### Which of the crystals that contain tin comes closest to the wanted Debye temperature

This page tracks a search through 13 crystals that contain tin for a Debye temperature of 114.3 K within 10.0 K, with each candidate calculated separately in SevenNet at the SevenNet-l3i5 level. Below, each candidate is shown with its mean atomic mass, known beforehand.

| candidate | structure | mean atomic mass (u) |
|---|---|---|
| ZrHfSn2O8 | Pm | 52.9 |
| Ge3Sn3N8 | P-6 | 49.0 |
| Mg2ZnSnO4 | Cmmm | 37.1 |
| Sr4Li4AlSn3 | P3m1 | 63.4 |
| CaSn2PbO6 | P4/mmm | 58.1 |
| Hf4Si2GeSnO16 | P-4m2 | 50.7 |
| Si6SnC | P-42m | 37.4 |
| HfZn4SnO8 | P2/m | 49.1 |
| SiGeSn2O8 | Cmm2 | 38.8 |
| InCuAgSn | Pmn2_1 | 101.2 |
| Ge2SnTeSe2 | P-3m1 | 91.6 |
| HfSi2SnO8 | P2_1 | 40.1 |
| Si7Sn9 | P3m1 | 79.1 |

Among crystals that contain tin, a higher mean atomic mass has mostly gone together with a lower Debye temperature in earlier results. We use this to choose the next candidate. A first calculation for ZrHfSn2O8 gives a Debye temperature of 374.2 K. That is too high, so a crystal with a higher mean atomic mass is next: Ge2SnTeSe2, whose mean atomic mass is 91.6 u. It gives 250.5 K. Because the result is too high, we choose InCuAgSn next, whose mean atomic mass of 101.2 u is higher. Its value is 109.8 K. With this result the search is complete, as this crystal is the one we set out to find.